### Strain along [010] under uniaxial stress and the band gap of Na4Mg2SeS3 (Fmm2)

I wanted to know at which strain along [010] under uniaxial stress the band gap of Na4Mg2SeS3 (Fmm2) reaches 2.551 eV, within 0.003 eV. I answered this with calculations using PBEsol in VASP. The answer has to come from runs at 0, +1.5, +3 and +4.5 %, as I cannot run at any other setting.

At +1.5 %, the first run gives 2.544 eV. The value is too low. With a single run the direction is not yet clear, so I tried +3 % next, which gives 2.482 eV.

Wrong direction. On the other side, at 0 %, the result is 2.557 eV. The target of 2.551 eV lies between the results for 0 % and +1.5 %, two neighbouring settings, but neither result is within the tolerance. The closer of the two is 0 %, with 2.557 eV. A straight line between the two results reaches 2.551 eV at about +0.7 %.